For Al2GaAs2P (Cm), I searched for the share of As replaced by Sb that gives a band gap of 1.09 eV within 0.02 eV, using calculations with PBEsol in the unnamed code. My calculations are limited to the settings 0, 25, 50, 75 and 100 %.

My first run, at 50 %, gave 1.06 eV. The value was below the target, but with only one run I did not know in which direction to change the setting. I therefore tried 0 % next and got 1.31 eV. One of the runs at 0 % and 50 % was above the target and the other below, so I chose 25 % between them and got 1.10 eV. That is close enough to the target of 1.09 eV, and the search ended after three runs. If I interpolate between the runs, exactly 1.09 eV would be reached at about 31.2 %.

Here are all the runs described above, in the order in which I carried them out.

\begin{tabular}{lr}
\hline
share replaced (\%) & band gap (eV) \\
\hline
50 & 1.06 \\
0 & 1.31 \\
25 & 1.10 \\
\hline
\end{tabular}